Which of 11 crystals that contain gallium has a minimum direct gap of 1.507 eV, within 0.070 eV? The minimum direct gap is calculated for one candidate at a time with r2SCAN in VASP. Structures had previously been relaxed with PBEsol. Each candidate's mean atomic mass, known in advance, is given below.

| candidate | mean atomic mass (u) |
|---|---|
| Al3Ga2Sb2As3 (Cm) | 68.9 |
| Ga2In2SbAs3 (Pm) | 89.5 |
| MgAlGa3CdS8 (R3m) | 45.0 |
| MgAlGaO4 (R3m) | 26.4 |
| ScGaInN3 (P3m1) | 45.3 |
| Sc2GaInO6 (P-6m2) | 37.0 |
| AgGaS2 (I-42d) | 60.4 |
| SrGaSiH (P3m1) | 46.6 |
| AlGa3P4 (R3m) | 45.0 |
| InGaZnO4 (R3m) | 44.8 |
| YAl3Ga2N6 (P3m1) | 32.8 |

Candidates are selected according to a trend among crystals that contain gallium: earlier results show that a higher mean atomic mass mostly goes with a smaller minimum direct gap. For InGaZnO4, the first candidate, the minimum direct gap comes out as 1.719 eV. The value is too high. ScGaInN3 is calculated next, because its mean atomic mass of 45.3 u is higher. The result is 2.285 eV. The value for ScGaInN3 runs against the expected trend, and mean atomic mass alone does not determine the outcome. To lower the result, AgGaS2, with a higher mean atomic mass of 60.4 u, is calculated next: 1.497 eV. The search ends here, as this crystal fulfils the requirement.